## Finding a wanted Young's modulus among crystals that contain scandium

Which of 12 crystals that contain scandium reaches a Young's modulus of 55.8 GPa, within 10.0 GPa? PET-MAD-S 1.6 calculations in UPET 0.3.1 test one candidate at a time. The table lists the volume per atom of each candidate, as known from earlier calculations.

| candidate | volume per atom (Å³) |
|---|---|
| Sc6InN7 (R-3m) | 11.4 |
| Sc2AlGaN4 (I4/mmm) | 10.2 |
| Sc2B3N5 (C2) | 8.8 |
| Sc3GaP4 (Cm) | 24.6 |
| ScAl2InN4 (I-4) | 12.5 |
| ScV2N2Cl (P-6m2) | 12.2 |
| YScAlN3 (P3m1) | 11.4 |
| ScAlN2 (P-4m2) | 12.4 |
| ScInAg2S4 (I-4) | 24.4 |
| ThSc (P4/mmm) | 28.6 |
| ScGaAs2 (R-3m) | 19.8 |
| Na2LiSc3S6 (P2/m) | 18.4 |

Among crystals that contain scandium, those whose volume per atom is larger have mostly shown a lower Young's modulus in earlier results. The search uses this as a guide.

First up is ScAl2InN4, at 207.8 GPa. The result is too high. Next comes ScGaAs2, whose volume per atom is larger (19.8 Å³). It gives 65.2 GPa. That matches the target of 55.8 GPa, so this is the crystal sought, found after two runs.